Which of 15 films with (11-20) faces has an electron affinity of 3.349 eV, within 0.090 eV? We calculate the electron affinity for one candidate at a time, with HSE06@PBE in GPAW. All structures are first relaxed with PBEsol. Only then do we compute the values. For each candidate, earlier calculations provide the band gap. We list these values below.

```
candidate         crystal structure                    film  band gap (eV)
AlGa2SbP2(11-20)                  –  8 Å, Sb at the surface          1.466
Pb2TeS(11-20)                  P3m1                   4.3 Å          1.630
LiAlO2(11-20)                  R-3m                   8.4 Å          5.178
BaZrS3(11-20)                  P3m1                   8.9 Å          2.692
Al2O3(11-20)                   R-3c                   7.2 Å          4.995
Ge2TeS(11-20)                   R3m                   4.0 Å          1.454
CdPbSeS(11-20)                  R3m                   4.1 Å          2.587
Tl3AsSe3(11-20)                 R3m                   9.7 Å          1.598
InAgGe2O6(11-20)                R-3                   5.2 Å          2.492
CdTe(11-20)                wurtzite                  13.8 Å          2.074
AlGaSbAs(11-20)                P3m1                   8.3 Å          1.518
AlGaO3(11-20)                   R3c                   7.3 Å          3.955
Cd2PI(11-20)                    R3m                   4.3 Å          3.016
B2CS(11-20)                     R3m                   8.7 Å          1.448
BN(11-20)                  wurtzite                   8.9 Å          5.298
```

The choice follows a trend from earlier results for films with (11-20) faces: a larger band gap mostly comes with a smaller electron affinity.

First we calculate AlGaSbAs(11-20). We get 3.764 eV. Too high. InAgGe2O6(11-20) has a larger band gap, 2.492 eV. Its result is 4.477 eV. InAgGe2O6(11-20) breaks the rule of thumb. Its result moves away from the target. The band gap alone does not decide. We continue. We need a lower value, so we move to a larger band gap. Al2O3(11-20) has 4.995 eV and gives 3.286 eV. This is the crystal we are looking for, so the search ends.